### Target band gap of KLaZr2Se6 (P4/mmm): search over pressure

The pressure at which the band gap of KLaZr2Se6 (P4/mmm) comes to 0.264 eV, within 0.006 eV, is sought. Calculations were performed with r2SCAN in the unnamed code. No settings other than 0, 1.5, 3 and 4.5 GPa were considered in the calculations.

The first run, at 3 GPa, gives 0.191 eV. The value is too low. Since one run does not show which way to go, a second run is made at 1.5 GPa. It gives 0.228 eV.

The last two runs, joined by a straight line, place the target at about 0.0 GPa. At 0 GPa, the nearest setting available, 0.267 eV is obtained. The target 0.264 eV is thereby reached within the tolerance, and no further runs were made.